## In-plane stress of MgF2 (rutile) as a function of biaxial strain in the (001) plane

For MgF2 (rutile), the biaxial strain in the (001) plane is sought at which the in-plane stress equals 1.71 GPa, within 0.20 GPa. Calculations with PBE, carried out in CP2K 2026.2, provide the answer. Only the settings -1.6, -0.8, +0.8 and +1.6 % are accessible to calculation.

Starting at -0.8 %, one obtains -1.35 GPa.

At this stage the result is too low. It is known that more stretching needs more tensile stress, and the search therefore moves to +1.6 %, where the value is 2.48 GPa.

On a linear estimate from the preceding two runs, the target should be met near +1.12 %. The next run is at +0.8 %, the nearest setting available, and gives 1.28 GPa.

Between the adjacent settings +0.8 % and +1.6 % the result passes the target of 1.71 GPa, yet neither falls within the tolerance. Interpolating linearly gives about +1.09 % as the point where the target would be reached. Of the two, +0.8 % comes closest, at 1.28 GPa.

All runs discussed in this entry are summarised in the table below, in chronological order.

| strain (%) | in-plane stress (GPa) |
|---|---|
| -0.8 | -1.35 |
| 1.6 | 2.48 |
| 0.8 | 1.28 |